Question: at which biaxial strain in the (001) plane does the mean nearest-neighbour distance of Li2TeO3 (C2/c) reach 1.8744 Å, within 0.0010 Å? Calculations with PBE+D3(BJ) in VASP 6.6.1 answer it. The only available settings are -3.6, -2.4, -1.2 and 0 %.

Starting at 0 % gives 1.8998 Å. The current result is too high. This points to −1.2 %, because stretching a crystal usually moves its atoms apart, and the run at −1.2 % gives 1.8919 Å.

From the last two runs, a straight line points to about −3.9 %. Running at the nearest setting, −3.6 %, gives 1.8742 Å. With this result inside the tolerance, the search is complete.

All runs described above, in the order they were made:

```
strain (%)  mean nearest-neighbour distance (Å)
0                                        1.8998
−1.2                                     1.8919
−3.6                                     1.8742
```